Calculations with PBEsol in VASP 6.6.1 are used to answer one question: at which pressure does SrSe (rock salt) reach a minimum direct gap of 2.524 eV, within 0.010 eV? Not every setting can be computed. The runs are limited to 0, 2, 4 and 6 GPa.

We start at 0 GPa. The result is 2.619 eV. The first setting tried was the outermost one available. The value it produced was too high. Only one direction is left open. The next run uses 4 GPa and returns 2.443 eV. From the last two points, a straight line predicts the target at roughly 2.2 GPa. At 2 GPa, the nearest available setting, we get 2.529 eV. We are now within the tolerance, and the search is complete.